# Searching among crystals that contain nitrogen for a given volume per atom

One at a time, 9 crystals that contain nitrogen are calculated with PBE+D4 in VASP until one has a volume per atom of 12.5 Å³, within 0.2 Å³.

The candidates and their known mean atomic mass are as follows:

```
candidate  structure  mean atomic mass (u)
AlN         wurtzite                  20.5
GaAl3N4        P-4m2                  25.8
Ba2CaN2       I4/mmm                  68.6
AlGa2N3         P3m1                  34.7
AlBN2          P-3m1                  16.5
Li3N        P6_3/mmc                   8.7
Ga3InN4         P3m1                  47.5
BN          wurtzite                  12.4
GaInN2         P-4m2                  53.1
```

The choice is guided by earlier results for crystals that contain nitrogen: where the mean atomic mass is higher, the volume per atom is mostly larger as well.

The search starts with GaAl3N4: 10.7 Å³. The value is too low, so AlGa2N3 is tried next for its higher mean atomic mass of 34.7 u. It gives 11.1 Å³. The last two results, joined by a straight line, suggest a mean atomic mass of about 65.8 u. Among the rest, Ba2CaN2 (68.6 u) is nearest. It gives 25.4 Å³. The value is too high, so Ga3InN4 is tried next for its lower mean atomic mass of 47.5 u. It gives 12.4 Å³. This is the crystal that was looked for, and the search ends.